# Worked solution: a target maximum zone-centre phonon frequency without LO shift among crystals of space group R3m

Here I look among 8 crystals of space group R3m for one with a maximum zone-centre phonon frequency without LO shift of 797.50 cm⁻¹ within 20.00 cm⁻¹, calculating each candidate in turn with LDA in VASP.

I start from the mean nearest-neighbour distances found in earlier calculations, listed here for each candidate.

\begin{tabular}{lr}
\hline
candidate & mean nearest-neighbour distance (Å) \\
\hline
Ga2TeSe & 2.4759 \\
ZrSnPb2O6 & 2.1045 \\
In2TeSe & 2.7158 \\
TaSbC2 & 2.0793 \\
Al2SeS & 2.3679 \\
B2PN & 1.6733 \\
HfSiC2 & 1.9536 \\
Al2TeSe & 2.5370 \\
\hline
\end{tabular}

I choose using a trend from earlier results for crystals of space group R3m: where the mean nearest-neighbour distance is larger, the maximum zone-centre phonon frequency without LO shift is mostly lower.

My first choice is Al2SeS, which gives 474.04 cm⁻¹.

The value is too low, so the next candidate is HfSiC2, with a smaller mean nearest-neighbour distance of 1.9536 Å. It yields 790.43 cm⁻¹.

The result is within the tolerance, so this is the crystal I wanted.